I looked for the pressure at which the lattice parameter a of K2LuAgCl6 (Fm-3m) hits 10.388 Å (tolerance 0.020 Å), using r2SCAN in the unnamed code. Runs are only available at 0, 1, 2 and 4 GPa.

First run at 0 GPa, result 10.493 Å.

The value is too high, and since pressure usually shortens the lattice parameters, the next run uses 2 GPa. It gives 10.293 Å.

The last two runs, joined by a straight line, put the target near 1.0 GPa. The closest available, 1 GPa, gives 10.385 Å.

That is within the tolerance, so the search stops here.